Calculations with G0W0@PBE in VASP 6.6.1 are used to find the biaxial strain in the (001) plane at which MgTe (rock salt) has a minimum direct gap of 3.01 eV, to within 0.01 eV. All structures used here had first been relaxed with PBEsol. The choice is limited to 0, +0.5, +1 and +1.5 %, because runs were possible only at these settings.

The search begins at 0 %, and the result there is 3.15 eV. With the first run at the limit of the range and its value too high, only the settings on the far side were left to try. +0.5 % came next and gave 3.10 eV. A straight line through the last two runs reaches the target at about +1.40 %. The nearest available setting is +1.5 %, which gives 2.99 eV. The runs at +0.5 % and +1.5 % enclose the target, so we continue at +1 % in between. This gives 3.04 eV. The target of 3.01 eV lies between the results for +1 % and +1.5 %, which are neighbours among the available settings. Neither result is within the tolerance, so the search found no matching setting. The nearest is +1.5 % at 2.99 eV, and linear interpolation puts the target at about +1.30 %.